Search over strain along [100] under uniaxial stress for a target volume per atom of AlB5P6 (Cm)

At which strain along [100] under uniaxial stress does the volume per atom of AlB5P6 (Cm) reach 12.972 Å³, within 0.010 Å³? PBE calculations in VASP are used to find out. Only -1.6, -0.8, 0, +0.8 and +1.6 % can be used as settings for the runs.

A first calculation at 0 % returns 13.116 Å³. The current value is too high. It is known that stretching a crystal usually gives it more volume. Accordingly, -0.8 % comes next and yields 13.045 Å³. A linear estimate from the last two points gives about -1.62 %. The closest setting available, -1.6 %, gives 12.974 Å³. This meets the target within the tolerance, which ends the search.